This search looks for the share of Cl replaced by Br that brings the volume per atom of Rb2SnCl6 (Fm-3m) to 31.51 Å³, to within 0.30 Å³, using PBE calculations in the unnamed plane-wave code. Calculations can be performed at 0, 16.7, 50, 83.3 and 100 % only.

At 83.3 %, the first run yields 36.22 Å³. This is too high, and one run does not show which way to go. A second run at 16.7 % gives 32.65 Å³. The result moved toward the target but fell short, so the next run is at 0 %, further on. It gives 31.66 Å³. The target of 31.51 Å³ is met within the tolerance after three runs.